Screening crystals of space group Cmcm that contain silicon by density

The target is a density of 5.2 g/cm³, with a tolerance of 0.3 g/cm³. We compute candidates from 16 crystals of space group Cmcm that contain silicon one after the other, using PBEsol in VASP.

The following table gives the known mean atomic mass of each candidate:

```
candidate  mean atomic mass (u)
Co2NiSi6                  38.34
Li4SiO4                   13.32
YRe2SiC                  100.28
ScRe2SiC                  91.49
ZrSi2                     49.13
Si3Sn                     50.74
CaSi                      34.08
YbSi                     100.57
LaRe2SiC                 110.29
Si3Ge                     39.22
CsSi                      80.50
NbSi2                     49.69
TaSi2                     79.04
ScSi                      36.52
K2SiO3                    25.71
ScSi2                     33.71
```

For crystals of space group Cmcm that contain silicon, earlier results link a higher mean atomic mass with a higher density in most cases. The next choice relies on this.

For Li4SiO4, the first candidate, we obtain a density of 2.5 g/cm³. This is too low, so we take a crystal with a higher mean atomic mass next: Co2NiSi6, whose mean atomic mass is 38.34 u. It gives 5.1 g/cm³. That is within the tolerance, so the search has found its crystal.